## Finding the pressure that gives La2VRuO6 (P4/mmm) a set lattice parameter a

At which pressure does the lattice parameter a of La2VRuO6 (P4/mmm) come to 4.000 Å, within 0.003 Å? We find out with PBE in VASP. Our data set gives results at 0, 2.5, 5 and 7.5 GPa only.

We begin with 2.5 GPa. This gives 3.978 Å. Here pressure usually shortens the lattice parameters. Our result is too low, so 0 GPa is the sensible next step. It yields 3.998 Å. This is close enough. We end the search here.